Tuning the volume per atom of WSnO5 (Pmn2_1) by pressure

We looked for the pressure at which WSnO5 (Pmn2_1) has a volume per atom of 14.12 Å³, to within 0.04 Å³, using SevenNet-l3i5 in SevenNet 0.13.0. The possible settings were 0, 3, 6 and 9 GPa, and runs were restricted to these.

A first run was made at 0 GPa and gave 14.63 Å³. Because pressure lowers the volume per atom and the last result was too high, the next setting followed directly: 3 GPa. Its run gave 14.35 Å³.

A straight line through the last two runs reached the target at about 5.5 GPa. The nearest available setting was 6 GPa, which gave 14.10 Å³. It lay within the tolerance, and the search stopped there.